Sifting through crystals of four elements for a given mean nearest-neighbour distance

The search here runs through 9 crystals of four elements, looking for a mean nearest-neighbour distance of 2.640 Å within 0.030 Å. Each candidate is calculated in turn with PET-OMat-S, using UPET. Already on hand for all candidates is the mean atomic mass, given below.

<table>
<tr><th>candidate</th><th>mean atomic mass (u)</th></tr>
<tr><td>Sc4AlInN6 (C2)</td><td>33.81</td></tr>
<tr><td>Li2TiCoAs2 (P-4m2)</td><td>45.09</td></tr>
<tr><td>GaBAsN (R3m)</td><td>42.37</td></tr>
<tr><td>In4TeSeS4 (P1)</td><td>79.41</td></tr>
<tr><td>Mg2ZnCdO4 (P-4m2)</td><td>36.30</td></tr>
<tr><td>HfTiNbN3 (I4mm)</td><td>60.21</td></tr>
<tr><td>Ba2VBiO6 (P4/mmm)</td><td>63.06</td></tr>
<tr><td>Zr2TiSnS8 (C2/m)</td><td>50.46</td></tr>
<tr><td>AlIn2BN4 (Pm)</td><td>40.43</td></tr>
</table>

A useful pattern holds for crystals of four elements in earlier results: a higher mean atomic mass mostly comes with a larger mean nearest-neighbour distance.

To begin, Li2TiCoAs2 is calculated. Its mean nearest-neighbour distance is 2.562 Å. Since the value is below the target, Zr2TiSnS8 follows, its mean atomic mass of 50.46 u being higher. It returns 2.512 Å. With Zr2TiSnS8, the value drifts away from the target despite the rule of thumb. So mean atomic mass is only part of the picture, and the search carries on. To bring the value up, a crystal with a higher mean atomic mass is chosen: Ba2VBiO6, at 63.06 u. It gives 2.196 Å. The result for Ba2VBiO6 moved away from the target, against the rule of thumb, so mean atomic mass is not all that counts. The search goes on. To bring the value up, a crystal with a higher mean atomic mass is chosen: In4TeSeS4, at 79.41 u. It gives 2.630 Å. This is the crystal the search was looking for, found after four runs.